# The mean nearest-neighbour distance of crystals that contain potassium: a search for a target value

Which of 11 crystals that contain potassium has a mean nearest-neighbour distance of 3.6742 Å, within 0.0700 Å? To find out, the mean nearest-neighbour distance is calculated for one candidate at a time with PBE+D3 in GPAW.

The following table gives the known mean atomic mass of each candidate.

| candidate | structure | mean atomic mass (u) |
|---|---|---|
| K2SiF6 | Fm-3m | 24.5 |
| CsKBr2 | P4/mmm | 83.0 |
| K2HgO2 | I4/mmm | 62.2 |
| RbK2Bi | Heusler | 93.2 |
| CsKMg2F6 | Fm-3m | 33.5 |
| K2NaAlF6 | Fm-3m | 24.2 |
| KBrO3 | R3m | 33.4 |
| K2Te | antifluorite | 68.6 |
| Rb2KBi | F-43m | 104.8 |
| K3Bi | Fm-3m | 81.6 |
| KMgF3 | cubic perovskite | 24.1 |

Earlier results for crystals that contain potassium show that those with a higher mean atomic mass mostly have a larger mean nearest-neighbour distance as well. This trend guides the choice of which candidate to try next.

1. The first candidate is Rb2KBi, and its mean nearest-neighbour distance comes out as 3.8459 Å.
2. Since the value lies above the target, we turn to a crystal with a lower mean atomic mass, namely RbK2Bi with 93.2 u, and obtain 3.7722 Å.
3. Drawing a straight line through the two latest results, we expect the target near a mean atomic mass of 77.8 u. The closest remaining candidate is K3Bi (81.6 u), which yields 3.7294 Å.

With that, the search is over, since this crystal matches the target within the tolerance after three runs.